Transverse speed of sound among crystals that contain nitrogen

Among 9 crystals that contain nitrogen, one is sought whose transverse speed of sound equals 5.3 km/s to within 0.1 km/s. Candidates are calculated in turn with PBEsol, using VASP 6.6.1. The following table gives the mean atomic mass of every candidate, which is available beforehand:

```
candidate        mean atomic mass (u)
Ta2MoN3 (P-6)                    83.3
In3P2N (I-4m2)                   70.1
ScZr3N4 (Pm-3m)                  46.8
TiSiCN (P4/mmm)                  25.5
TiWN (P4/nmm)                    81.9
CuSeCN (R3m)                     42.1
Sc4GaN5 (I4/m)                   32.0
InN (rock salt)                  64.4
Y2Sc3N5 (Immm)                   38.3
```

The choice follows a trend seen in earlier results for crystals that contain nitrogen, in which a higher mean atomic mass mostly goes with a lower transverse speed of sound.

The first candidate is In3P2N, for which the transverse speed of sound comes out as 2.5 km/s.

The value lies below the target. The search therefore turns to Sc4GaN5, whose mean atomic mass of 32.0 u is lower, and obtains 5.4 km/s.

This value agrees with the target of 5.3 km/s within the tolerance, so this crystal is the one sought.